At which biaxial strain in the (001) plane does the Fermi velocity of AlInPt (half-Heusler) come to 10.49 ×10⁵ m/s, within 0.02 ×10⁵ m/s? This is answered with calculations using PBE in GPAW 26.7.0. At settings other than 0, +1.2, +2.4 and +3.6 %, no runs could be done.

A first run at 0 % results in 10.74 ×10⁵ m/s. With the first run at the limit of the range and its value too high, only the settings on the far side were left to try. +2.4 % came next and gave 10.48 ×10⁵ m/s. This meets the target within the tolerance, which ended the search. Exactly 10.49 ×10⁵ m/s would lie at about +2.31 %, based on interpolation between the runs.